The aim is a band gap of 3.225 eV (tolerance 0.020 eV) for MgCdSn2O6 (R3), to be reached by adjusting the biaxial strain in the (0001) plane. All runs are carried out with GPAW at the HSE06@PBE level. The crystal structures were relaxed beforehand with PBE. Calculations are available only at the settings -2, -1, 0, +1 and +2 %.

The search is begun at 0 %, where 3.107 eV is found. This is too low. Since one run does not show which direction to take, a second run is made at −2 %, giving 3.301 eV. A straight line through the last two runs reaches the target at about −1.2 %. The nearest available setting, −1 %, gives 3.214 eV. Agreement with the target within the tolerance is reached, and the search is closed, three runs having been made.